Among 8 crystals of space group Fm-3m, we look for one with a formation energy of -2.55 eV/atom within 0.03 eV/atom. The formation energy is calculated for one candidate at a time with SOGGA in VASP. For each candidate, the mean nearest-neighbour distance has been calculated before. These values are summarised in the table that follows.

| candidate | mean nearest-neighbour distance (Å) |
|---|---|
| TaNb3 | 2.83 |
| Nb3Ru | 2.76 |
| Ti6AlSnC2 | 2.25 |
| Nb3Mo | 2.79 |
| Zr6AlSnC2 | 2.43 |
| Nb3W | 2.79 |
| Nb6AlSnC2 | 2.32 |
| Ba2LuRuO6 | 2.16 |

For crystals of space group Fm-3m, earlier results link the mean nearest-neighbour distance to the formation energy. Those with a larger mean nearest-neighbour distance mostly have a higher formation energy. The search makes use of this trend. The search starts with TaNb3, which gives 0.00 eV/atom. The value lies above the target. The next choice is Ba2LuRuO6, with a smaller mean nearest-neighbour distance of 2.16 Å. It gives -2.53 eV/atom. The result agrees with the target of -2.55 eV/atom within the tolerance. This crystal is the one looked for.